At which strain along [001] under uniaxial stress does the band gap of Pd2TeSeS2 (Pc) come to 1.389 eV within 0.010 eV? This was determined from a series of HSE06 calculations performed with VASP. Structural relaxation had been carried out with r2SCAN before the present calculations. Runs are available at 0, +1.2, +2.4 and +3.6 % and at no other settings.

The first run, at 0 %, gives 1.139 eV. An undershoot at the very first run, which used the outermost setting, leaves a single direction open. Moving one step in that direction, to +2.4 %, gives 1.317 eV. From the last two runs, a linear estimate puts the target at approximately +3.4 %. At +3.6 %, the closest available setting, the value is 1.387 eV. With the target of 1.389 eV now matched within the tolerance, the search ends after three runs.